Which pressure gives TiSiGe (Fdd2) a density of 5.69 g/cm³, within 0.01 g/cm³, is the question here, and calculations with PET-OMAD-S in UPET settle it. Only the settings 0, 1.5, 3 and 4.5 GPa enter the calculations, so the answer must come from among them.

A first run at 0 GPa returns 5.62 g/cm³. The value so far is too low. Since pressure raises the density, the search moves to 3 GPa, which gives 5.75 g/cm³.

Drawing a straight line through the two latest results puts the target near 1.6 GPa. At 1.5 GPa, the closest setting on offer, the result is 5.69 g/cm³. That meets the target: at 1.5 GPa, the result is 5.69 g/cm³, after three runs in all.